**Target phonon-limited electron mobility at 300 K of CdH2O2 (P-3m1): scan over biaxial strain in the (0001) plane**

The phonon-limited electron mobility at 300 K of CdH2O2 (P-3m1) was to be brought to 108.3 cm²/(V s), within 0.7 cm²/(V s), by choice of the biaxial strain in the (0001) plane. The runs used PBE+D3(BJ) in Quantum ESPRESSO 7.5. Mobilities combine HSE06 bands (VASP) with GGA electron–phonon couplings (Quantum ESPRESSO). Runs were possible only at the following settings: -2.4, -1.6, -0.8 and 0 %.

At −2.4 %, the first run gave 116.8 cm²/(V s). After the first run at an extreme setting gave a value that was too high, the search was limited to settings on one side. The result for −1.6 % was 112.0 cm²/(V s). The last two runs, joined by a straight line, met the target near −0.98 %. The next run used −0.8 %, as near as was available, and gave 108.0 cm²/(V s). With this the target was reached within the tolerance. The search took three runs in total.